I go through 15 crystals that contain cadmium one by one, calculating the formation energy with PBE in CP2K 2026.2, until one is within 0.0400 eV/atom of -0.1776 eV/atom. For each candidate the mean nearest-neighbour distance is already known from earlier calculations, as follows.

| candidate | mean nearest-neighbour distance (Å) |
|---|---|
| GaCd2CuS4 (I-42m) | 2.398 |
| Al4Cd (R-3m) | 2.857 |
| Zn3CdTe2S2 (P4/mmm) | 2.687 |
| Cd4TeSe2S (Amm2) | 2.663 |
| Nb2ZnCdO7 (C2) | 1.917 |
| Cs2Cd3P2Se (P6/mmm) | 3.035 |
| Zn3Cd4S7 (Imm2) | 2.441 |
| CdAu (CsCl type) | 2.933 |
| CdO (zinc blende) | 2.235 |
| YCd4SbS2O2 (P4/mmm) | 2.485 |
| Zn3Cd4Te7 (Imm2) | 2.758 |
| CdHg4S5 (R3m) | 2.596 |
| Cd5Te2Se2S (Cm) | 2.683 |
| CdSnTeS (R3m) | 2.889 |
| Cd4Hg3Te6Se (R3m) | 2.839 |

In earlier results for crystals that contain cadmium, mean nearest-neighbour distances and formation energies mostly rise together, a larger mean nearest-neighbour distance with a higher formation energy. That guides which candidate I try. For GaCd2CuS4, the first candidate, the formation energy is -0.6223 eV/atom. The result is too low. Next is Cd4TeSe2S, with a mean nearest-neighbour distance of 2.663 Å, which is larger. It gives -0.5687 eV/atom. Too low, so next a crystal with a larger mean nearest-neighbour distance: CdSnTeS, at 2.889 Å. It gives -0.3435 eV/atom. Too low. I switch to a larger mean nearest-neighbour distance, choosing CdAu at 2.933 Å: -0.1738 eV/atom. That is the one. I stop here.